Among 13 crystals that contain zinc, I searched for one with a band gap within 0.1 eV of 2.3 eV, calculating the candidates one at a time with r2SCAN+rVV10 in VASP. The crystal structures come from an earlier relaxation with PBEsol.

The mean atomic mass of each candidate is already known and is listed below.

```
candidate,structure,mean atomic mass (u)
ZnCoTe2,R3m,94.9
ZnNiTe2,R3m,94.8
Zn2CdO3,Cm,48.5
Zn2Sn2C3,R3m,57.7
MgZn3O4,Pm-3m,35.6
ZnS,zinc blende,48.7
MgZnGe2O6,R3,33.1
Ti3Zn5,P4/mmm,58.8
MgZnSe2,R-3m,61.9
Ba2ZnN2,I4/mmm,73.6
Zn5Se2S3,R3m,58.1
ZnS,wurtzite,48.7
Ti6ZnSn,P-6m2,58.9
```

I relied on a trend seen in earlier results for crystals that contain zinc: where the mean atomic mass is higher, the band gap mostly falls. I started with Ti3Zn5, which gives 0.0 eV. Too low, so I looked for a lower mean atomic mass and took MgZnGe2O6 (33.1 u). The result is 3.6 eV. The linear estimate from the last two results is a mean atomic mass of about 42.4 u. Among the remaining crystals, Zn2CdO3 with 48.5 u is nearest, and its result is 0.5 eV. A straight line through the last two results puts the target at a mean atomic mass of about 39.6 u. Of the remaining candidates, MgZn3O4 comes nearest, at 35.6 u. It gives 1.8 eV. I made four runs in total and did not find the crystal I was looking for. By the rule behind the search and the values obtained, its mean atomic mass should lie between 33.1 u and 35.6 u. None of the candidates left untried falls in that window. The nearest value came from MgZn3O4, with 1.8 eV.